At what pressure does the density of TaNbS5 (I4mm) come to 3.067 g/cm³, to within 0.009 g/cm³? I looked for it with PBEsol, run in VASP 6.6.1. At the moment the only settings I can compute are 0, 1, 2 and 3 GPa.

Starting at 1 GPa, I got 3.125 g/cm³.

The current value is too high. The relevant fact here is that pressure raises the density. Following it, the next setting is 0 GPa. That run gives 3.068 g/cm³. That result meets the target within the tolerance. No further runs are needed.